# Finding the pressure that gives MgS (rock salt) a target mean nearest-neighbour distance

The goal is the pressure that brings the mean nearest-neighbour distance of MgS (rock salt) to 2.5629 Å, within 0.0040 Å. We calculate with r2SCAN+D3(BJ)-ATM in the unnamed code. Runs exist only at the following settings: 0, 2.5, 5 and 10 GPa.

We start at 0 GPa and obtain 2.5890 Å.

The value so far is too high. Since pressure usually brings the atoms closer together, the search moves to 2.5 GPa, which gives 2.5644 Å.

The target, 2.5629 Å, is reached within the tolerance, and the search stops.